Using PBEsol in Quantum ESPRESSO 7.5, we search for the pressure that gives Os (hcp) a maximum zone-centre phonon frequency without LO shift of 229.41 cm⁻¹, within 0.80 cm⁻¹. The settings available for the runs were 0, 1.5, 3 and 6 GPa, and no others.

The search begins at 0 GPa, with a result of 223.14 cm⁻¹.

Our first run used the outermost setting there is, and the value it gave is too low. That leaves just one side to explore, so we move on to 3 GPa, which yields 227.19 cm⁻¹.

Going by a straight line through the last two runs, the target lies at about 4.6 GPa. So the next run is at 6 GPa, the nearest possible setting, which gives 231.19 cm⁻¹.

The results for 3 GPa and 6 GPa, two neighbouring settings, bracket the target of 229.41 cm⁻¹, but each lies outside the tolerance. The nearest is the one for 6 GPa, which gives 231.19 cm⁻¹. A straight line between the two results crosses the target at about 4.7 GPa.

To keep track of them, the runs are listed here in the same order in which they were done.

```json
[
  {"pressure (GPa)": 0, "max. phonon at Γ, no LO shift (cm⁻¹)": 223.14},
  {"pressure (GPa)": 3, "max. phonon at Γ, no LO shift (cm⁻¹)": 227.19},
  {"pressure (GPa)": 6, "max. phonon at Γ, no LO shift (cm⁻¹)": 231.19}
]
```